**Pressure required for a target change in volume per atom in GaB5P2N4 (Amm2)**

For GaB5P2N4 (Amm2), runs with PBE+D3(BJ) in VASP were used to locate the pressure that gives a change in volume per atom of −1.65 % ± 0.20 %. Results exist for the settings 0.5, 1, 1.5 and 2 GPa only. Intermediate settings were not computed.

Starting at 1 GPa, the value obtained is −3.10 %. This is below the target. Since one run does not show which direction to take, a second run is made at 0.5 GPa, giving −1.68 %. The search is complete. The setting 0.5 GPa gives −1.68 %, within the tolerance.